We want to find, among 13 crystals that contain gallium, a crystal with a mean nearest-neighbour distance of 2.3750 Å, allowing 0.0200 Å either way. The mean nearest-neighbour distance is calculated one candidate after another with PW91 in GPAW 26.7.0. Before any calculation, the mean atomic mass of all candidates is known. It is listed below.

| candidate | structure | mean atomic mass (u) |
|---|---|---|
| Lu2Ga8Pd | P4/mmm | 92 |
| Ga5InSb3P3 | Pm | 77 |
| Ga4Sb2AsP | Pm | 79 |
| KZn2Ga2 | P4/nmm | 62 |
| GaAs | zinc blende | 72 |
| GaAlN2 | R3m | 31 |
| GaInN2 | P4/mmm | 53 |
| AlGaInP3 | P3m1 | 51 |
| GaInAs2 | P-4m2 | 84 |
| GaInP2 | P-4m2 | 62 |
| GaAlP2 | R3m | 40 |
| Al2Ga4As5P | Cm | 62 |
| GaAlAs2 | R3m | 62 |

Among crystals that contain gallium, earlier results show that a higher mean atomic mass mostly goes with a larger mean nearest-neighbour distance. This trend helps us decide which candidate to try next. For GaAs, our first candidate, the result is 2.4945 Å. We are above the target and therefore move to a lower mean atomic mass. For KZn2Ga2, at 62 u, we find 2.8067 Å. The result for KZn2Ga2 moved away from the target, against the rule of thumb, so the mean atomic mass is not all that counts. We continue the search. Since the result is too high, we choose GaAlP2, whose mean atomic mass of 40 u is lower. The calculation gives 2.3859 Å. This is the crystal we were looking for, and it took three runs to find it.